Calculations with Quantum ESPRESSO at the PBE level are employed to determine the biaxial strain in the (10-10) plane at which the volume per atom of LiMoN2 (R3m) equals 9.979 Å³ within 0.030 Å³. It should be kept in mind that the available settings are limited to -1, 0, +1 and +2 %.

The first run, at 0 %, gives 9.729 Å³. The result so far was too low, and since stretching a crystal usually gives it more volume, the next run used +2 %, which gave 10.037 Å³. The values at 0 % and +2 % fall on either side of the target, which leads to a calculation at +1 % between them, with the result 9.883 Å³. The target of 9.979 Å³ falls between the results for +1 % and +2 %, two neighbouring settings, and since neither is within the tolerance, the search concluded without a match. The closest result is that of +2 %, at 10.037 Å³, while a straight line between the two points meets the target at about +1.6 %.